Screening point defects in crystals that contain niobium for a target defect formation energy

We want to find, among 13 point defects in crystals that contain niobium, one whose defect formation energy is 3.35 eV to within 0.30 eV. Each candidate is calculated in turn with LDA in VASP.

The table below collects the maximum shift of a host atom for every candidate, taken from earlier calculations.

| candidate | crystal structure | defect | max. shift of a host atom (Å) |
|---|---|---|---|
| NbW2CN2 | P-6m2 | N vacancy, cell of 23 atoms | 0.033 |
| Mg2NbAlO6 | R3 | Al vacancy, cell of 39 atoms | 0.299 |
| TiNbO4 | P-42_1m | O vacancy (next to 1 Nb and 2 Ti), cell of 23 atoms | 0.250 |
| TaNbVN3 | P3m1 | V-on-Ta antisite, cell of 24 atoms | 0.037 |
| TaNbC | P2/m | C vacancy (next to 4 Nb and 2 Ta), cell of 23 atoms | 0.079 |
| TaNbC2 | R-3m | Nb-on-Ta antisite, cell of 28 atoms | 0.016 |
| Hf2TiNbO8 | Pmmm | O vacancy (next to 2 Hf and 1 Nb), cell of 35 atoms | 0.264 |
| YNbO4 | P2_1 | O vacancy (next to 2 Nb, 4 O and 2 Y), cell of 23 atoms | 0.202 |
| NbReB4 | P-6m2 | Nb vacancy, cell of 47 atoms | 0.054 |
| ZrNbCN | R3m | Zr-on-Nb antisite, cell of 28 atoms | 0.034 |
| HfNbCN | R3m | N vacancy, cell of 27 atoms | 0.080 |
| NbGe2 | P6_222 | Ge-on-Nb antisite, cell of 27 atoms | 0.208 |
| NbPt2Si3 | Pmc2_1 | Si vacancy (next to 2 Nb, 4 Pt and 2 Si), cell of 23 atoms | 0.170 |

Among point defects in crystals that contain niobium, a larger maximum shift of a host atom has mostly gone together with a higher defect formation energy in earlier results. We use this to choose the next candidate.

A first calculation for the N vacancy in HfNbCN gives a defect formation energy of 2.97 eV. Because the result is too low, we choose the Si vacancy in NbPt2Si3 next, whose maximum shift of a host atom of 0.170 Å is larger. Its value is 3.40 eV. Since the result agrees with the target value, 3.35 eV, within the tolerance, this is the crystal we wanted.